# Finding the biaxial strain in the (001) plane that gives Cd4TeSe2S (Pm) a chosen density

At what biaxial strain in the (001) plane is the density of Cd4TeSe2S (Pm) equal to 5.566 g/cm³, within 0.010 g/cm³? LDA calculations in CP2K give the answer. The search is limited to -2, -1, 0, +1 and +2 %, as runs at other settings are not possible.

A run at 0 % yields 5.663 g/cm³.
So far the result is too high. Because stretching a crystal usually lowers its density, the search moves to +2 %, which gives 5.564 g/cm³.
Close enough to the target. Search finished after two runs.
By interpolation, 5.566 g/cm³ itself corresponds to about +1.96 %.